## Selection of a crystal with a given maximum zone-centre phonon frequency without LO shift from crystals of two elements

Which of 9 crystals of two elements has a maximum zone-centre phonon frequency without LO shift of 226 cm⁻¹, within 20 cm⁻¹? The maximum zone-centre phonon frequency without LO shift is calculated with PBE in the unnamed code, one candidate at a time. For each candidate, the mean nearest-neighbour distance from earlier calculations is given in the table below.

| candidate | structure | mean nearest-neighbour distance (Å) |
|---|---|---|
| TiW | Cmmm | 2.747 |
| Mg3As2 | Pn-3m | 2.692 |
| AgMo | CsCl type | 2.790 |
| Cu2O | Pn-3m | 1.861 |
| GeO2 | rutile | 1.899 |
| GeSn | zinc blende | 2.692 |
| InAs | wurtzite | 2.678 |
| Ge3As4 | Fd-3m | 2.552 |
| MnSi2 | I4/mmm | 2.427 |

The choice is guided by earlier results for crystals of two elements, in which the maximum zone-centre phonon frequency without LO shift is mostly lower where the mean nearest-neighbour distance is larger.

A first calculation is made for MnSi2, giving 485 cm⁻¹. Too high a value calls for a larger mean nearest-neighbour distance, and TiW, with 2.747 Å, is calculated next, yielding 230 cm⁻¹. This is the crystal that was sought, and the search ends after two runs.